In this exercise, the band gap of 8 crystals of two elements is calculated candidate by candidate with PBE0+SOC in the unnamed plane-wave code, until one is found at 4.5 eV within 0.2 eV. For all candidates, the mean atomic mass is known in advance. The values are as follows.

| candidate | structure | mean atomic mass (u) |
|---|---|---|
| BaS3 | P-42_1m | 58 |
| LaS | rock salt | 85 |
| Ga2O3 | corundum | 37 |
| InN | wurtzite | 64 |
| YSb | rock salt | 105 |
| BAs | zinc blende | 43 |
| Sb2Te3 | tetradymite | 125 |
| TlI | CsCl type | 166 |

Among crystals of two elements, a higher mean atomic mass has mostly gone together with a smaller band gap in earlier results. We use this tendency to choose among the candidates.

The search starts at InN, whose calculated band gap is 1.3 eV. Since the value is too low, the next candidate should have a lower mean atomic mass. We choose BAs (43 u), which gives 2.8 eV. The result falls short of the target. We therefore turn to Ga2O3, whose mean atomic mass is lower at 37 u, and obtain 5.4 eV. Consider what the calculations have established. By the guiding rule and the values already obtained, the sought crystal ought to have a mean atomic mass lying between 37 u and 43 u. Among the candidates not yet examined, none does. The search therefore finds no crystal, and the nearest result remains 5.4 eV for Ga2O3.